**A target maximum atomic spin moment among crystals that contain silicon**

The search covers 11 crystals that contain silicon for a maximum atomic spin moment of 0.99 μB, within 0.20 μB. Each candidate is run separately with PBE+U in VASP 6.6.1. The volume per atom of every candidate is known from earlier calculations and listed below.

```
candidate             volume per atom (Å³)
Co3SiO5 (Pmn2_1)                     10.98
Mn4SiO7 (P6_3)                       11.78
Mn3FeSi2O8 (P2_1)                    11.87
GdCo2SiC (Cmcm)                      13.33
Eu5Si2Bi2 (Cmce)                     32.88
Mg2CoSi2O7 (P-42_1m)                 12.08
Gd2Mo4Si5 (Ibam)                     16.56
Eu2Ag3Si5 (Ibam)                     20.06
EuNi2Si (Pnma)                       16.47
Rb2VSi3O9 (P6_3/m)                   14.11
Li2VSiO5 (P4/nmm)                    10.36
```

Since a larger volume per atom has mostly meant a larger maximum atomic spin moment for crystals that contain silicon in earlier results, the next candidate is picked by its volume per atom. GdCo2SiC comes first. Its maximum atomic spin moment is 6.88 μB. This is too high. The next candidate should have a smaller volume per atom. Li2VSiO5, at 10.36 Å³, gives 1.03 μB. This crystal is the one the search was looking for.